Among 13 crystals with the Heusler structure, the aim is to find one with a volume per atom of 15.488 Å³, within 0.700 Å³. The volume per atom is calculated with PET-OMat-S in UPET, one candidate at a time. For each candidate the mean atomic mass is known in advance, as listed below.

| candidate | mean atomic mass (u) |
|---|---|
| Al2CoAu | 77.47 |
| Ni2AgGe | 74.47 |
| NaSrIn2 | 85.06 |
| LiSnPb2 | 135.01 |
| MnNi2Ge | 61.24 |
| TiCo2Bi | 93.68 |
| NdSmMg2 | 85.80 |
| V2RuMo | 74.73 |
| ZrCo2Sn | 81.95 |
| MgAlAg2 | 66.76 |
| AlGaNi2 | 53.52 |
| Au2PdSn | 154.77 |
| TiBeCo2 | 43.69 |

Earlier results for crystals with the Heusler structure show that a higher mean atomic mass mostly goes with a larger volume per atom. This trend guides the choice of candidates.

1. First, NaSrIn2 is examined. Its volume per atom is 30.334 Å³.
2. The result is above the target. Moving to a lower mean atomic mass leads to TiBeCo2, whose mean atomic mass is 43.69 u. The calculation gives 10.879 Å³.
3. A linear estimate from the last two results places the target near a mean atomic mass of 53.49 u. The closest remaining candidate is AlGaNi2, at 53.52 u. Its result is 12.145 Å³.
4. Fitting a straight line through the last two results points to a mean atomic mass of about 79.48 u. Al2CoAu is the closest candidate left, at 77.47 u, and gives 14.060 Å³.
5. This result is too low. A crystal with a higher mean atomic mass is taken next. This is ZrCo2Sn, with a mean atomic mass of 81.95 u, and it gives 15.604 Å³.

This crystal is therefore the one sought, and the search ends.